There are 11 films with (010) faces to choose from, and the one wanted has a minimum direct gap of 3.46 eV, to within 0.09 eV. Its minimum direct gap is found by calculations with PBEsol in VASP, done for one candidate after another.

The mean nearest-neighbour distance of each candidate is already known from earlier calculations and is listed in the table below.

| candidate | crystal structure | film | mean nearest-neighbour distance (Å) |
|---|---|---|---|
| Cd3Se2S(010) | Imm2 | 6.4 Å | 2.541 |
| Al5SbAs2P2(010) | Imm2 | 4.0 Å | 2.379 |
| KSeCN(010) | Pbcm | 6.7 Å | 1.728 |
| Zn3CdO4(010) | Cm | 5.0 Å | 1.930 |
| ZrGeO4(010) | Cmmm | 6.7 Å | 1.910 |
| Al2GaSb3(010) | Imm2 | 13.0 Å | 2.659 |
| ZnCd2Te3(010) | Imm2 | 13.5 Å | 2.683 |
| MgZn2SnO4(010) | – | 11 Å, Sn at the surface | 1.972 |
| Li4TaAlO6(010) | Amm2 | 15.5 Å | 1.863 |
| Hf2TiO6(010) | – | 8 Å, Ti at the surface | 1.942 |
| Mg5ZnO6(010) | Cmmm | 6.3 Å | 2.096 |

Among films with (010) faces, the minimum direct gap has mostly been found to decrease as the mean nearest-neighbour distance becomes larger in earlier results, so this helped decide which candidate to try next. For the first candidate, Mg5ZnO6(010), the calculated minimum direct gap is 3.30 eV. This is too low, so the next candidate has a smaller mean nearest-neighbour distance: Hf2TiO6(010), with 1.942 Å. It gives 2.31 eV. The result for Hf2TiO6(010) does not follow the rule of thumb and lies further from the target. This means that other things besides the mean nearest-neighbour distance play a part, and the search goes on. Since the result is below the target, a crystal with a smaller mean nearest-neighbour distance is chosen next. This is Li4TaAlO6(010), whose mean nearest-neighbour distance is 1.863 Å, and it gives 3.47 eV. Since this lies within the tolerance, this crystal is the one being searched for.